Screening crystals that contain oxygen by their band gap

Which of 15 crystals that contain oxygen has a band gap of 1.813 eV, within 0.100 eV? To find out, we calculate the band gap with PBE in GPAW, one candidate at a time.

Earlier calculations already give the formation energy of each candidate, as listed in the following table.

```
candidate,structure,formation energy (eV/atom)
BaSrTi2O6,Cm,-3.0930
YGaO3,R-3c,-2.6320
MgZnO2,C2/c,-1.9865
GeO2,Pbcn,-1.5617
LaYNb2O8,I-4,-3.1739
MgZnO2,I4_1/amd,-1.9874
WO2,P4_2/mnm,-1.8536
BaZr2TiPb2O9,P3m1,-2.6665
Ba3HfTi2O9,Amm2,-3.1341
TiGeO4,Pnc2,-2.2722
CoIrBi2O6,P4mm,-0.7712
CaZrRu2O6,R32,-1.8491
BaCaSn2O6,P4mm,-2.1202
Na4TeO5,P-1,-1.5370
HfSn3O8,P2/m,-2.0915
```

Among crystals that contain oxygen, earlier results show that the band gap is mostly smaller when the formation energy is higher. This guided which candidate we tried. First we calculate GeO2, which gives 1.445 eV. This is too low, so we next take a crystal with a lower formation energy: CaZrRu2O6, whose formation energy is −1.8491 eV/atom. It gives 0.000 eV. Against the rule of thumb, CaZrRu2O6 takes us further from the target. The formation energy is clearly not the whole story, but the search goes on. We need to bring the value up, so the next crystal should have a lower formation energy. We pick BaZr2TiPb2O9 (−2.6665 eV/atom) and get 2.604 eV. From a linear estimate based on the last two results, a formation energy of about −2.4182 eV/atom should reach the target. The best match left is TiGeO4, at −2.2722 eV/atom, which gives 2.382 eV. That lies above the target, so we move to MgZnO2 (I4_1/amd), which has a higher formation energy of −1.9874 eV/atom. The calculation gives 1.764 eV. This crystal fulfils the target of 1.813 eV. It is the one we were looking for, found after five runs.